**Computational search for a given band gap in crystals of two elements**

The band gap of 9 crystals of two elements is computed candidate by candidate at the rev-vdW-DF2 level in CP2K 2026.2 until a value of 1.10 eV within 0.09 eV is obtained. The crystal structures were not relaxed in these calculations but taken from a prior relaxation with rVV10. The candidates are listed below together with their known mean atomic masses.

\begin{tabular}{lrr}
\hline
candidate & structure & mean atomic mass (u) \\
\hline
C5F4 & P2\_1/c & 15.12 \\
GaAs & P6\_3/mmc & 72.32 \\
PdS2 & Pbca & 56.85 \\
SiP & C2/m & 29.53 \\
V2O5 & P-1 & 25.98 \\
Ta2O5 & C2/m & 63.13 \\
GaP & P6\_3/mmc & 50.35 \\
GaN & P6\_3/mmc & 41.87 \\
Nb2O5 & C2/m & 37.97 \\
\hline
\end{tabular}

In previous results for crystals of two elements, the mean atomic mass and the band gap tend to move in opposite directions, so a higher mean atomic mass is taken to indicate a smaller band gap when candidates are selected. A value of 2.95 eV is obtained for C5F4, the first candidate. A higher mean atomic mass is sought next because the value is too high, and GaN, with a mean atomic mass of 41.87 u, gives 1.15 eV. The target of 1.10 eV is thus met by this crystal, and no further candidates were examined.